Searching crystals of space group I4/mmm for a target elastic constant C13

Using the unnamed code with PBEsol, elastic constant C13 is calculated candidate by candidate to find which of 15 crystals of space group I4/mmm reaches 59.8 GPa within 6.0 GPa.

Previously calculated values of the formation energy for all candidates are collected in the table that follows.

| candidate | formation energy (eV/atom) |
|---|---|
| ThMn2Ge2 | −0.49 |
| ThGeTe | −1.03 |
| Sc2Ga4FeGe2 | −0.52 |
| LaScSn | −0.68 |
| MnCo5Ni2 | 0.02 |
| PtRhRu2 | 0.05 |
| ThRu2Si2 | −0.96 |
| AlCu5Au2 | −0.11 |
| NiAgRu2 | 0.50 |
| Ta3NbC4 | −0.67 |
| TiTaAl2 | −0.33 |
| ZrPd7As2 | −0.56 |
| V7Ir | −0.28 |
| ThAl8Fe4 | −0.41 |
| Ba8As4H2O | −1.20 |

Guided by earlier results for crystals of space group I4/mmm, in which a higher formation energy mostly accompanies a higher elastic constant C13, the search picks candidates accordingly.

Starting with V7Ir yields 158.8 GPa. Next is ThGeTe, whose formation energy of −1.03 eV/atom is lower. Its result is 63.5 GPa. The result matches the target of 59.8 GPa, so this crystal is the one sought.